Among 11 crystals of two elements, we look for one whose maximum zone-centre phonon frequency without LO shift comes to 249 cm⁻¹, allowing 10 cm⁻¹. The maximum zone-centre phonon frequency without LO shift is obtained with PET-OMat-S in UPET, candidate by candidate.

The table below lists the mean atomic mass of each candidate, which is already known.

| candidate | mean atomic mass (u) |
|---|---|
| Na3Bi (Fm-3m) | 69.49 |
| Mg3Zr (Cu3Au type) | 41.03 |
| V2Te3 (R-3) | 96.94 |
| Ni3Pt (Cu3Au type) | 92.79 |
| Rb5Ag3 (P3m1) | 93.87 |
| Cd3Sb2 (Pn-3m) | 116.15 |
| Cu2Ru (antifluorite) | 76.05 |
| CuAg3 (I4/mmm) | 96.79 |
| RuMo (P4/mmm) | 98.51 |
| WSi2 (P4/mmm) | 80.00 |
| Si3P4 (P6_3/m) | 29.74 |

Earlier results for crystals of two elements show that those with a higher mean atomic mass mostly have a lower maximum zone-centre phonon frequency without LO shift. This trend guides the choice of candidates.

For Na3Bi, the first candidate, the calculation gives 147 cm⁻¹.

The result lies below the target. The next candidate therefore has a lower mean atomic mass, namely Mg3Zr at 41.03 u, and gives 255 cm⁻¹.

With this result inside the tolerance, the search among the crystals stops here.